Determination of the pressure at which CoSO4 (Cmcm) attains a specified minimum optical phonon frequency

The task is to find the pressure at which CoSO4 (Cmcm) has a minimum optical phonon frequency of 142.75 cm⁻¹, to within 1.00 cm⁻¹. The answer is sought through PET-OMat-S calculations in UPET. Runs can be performed only at 0, 1.5, 3 and 4.5 GPa.

The search begins at 0 GPa, which gives 120.78 cm⁻¹. The search began at the end of the range. That first value was too low. So the remaining settings all lie on one side. Next comes 1.5 GPa, which gives 130.79 cm⁻¹. Drawing a straight line through the two latest results gives roughly 3.3 GPa. The run is made at 3 GPa, the nearest available, and returns 137.45 cm⁻¹. A linear estimate from the last two results places the target near 4.2 GPa. The closest setting that can be used is 4.5 GPa, which yields 142.29 cm⁻¹. This falls within the tolerance of the target, so the search ends.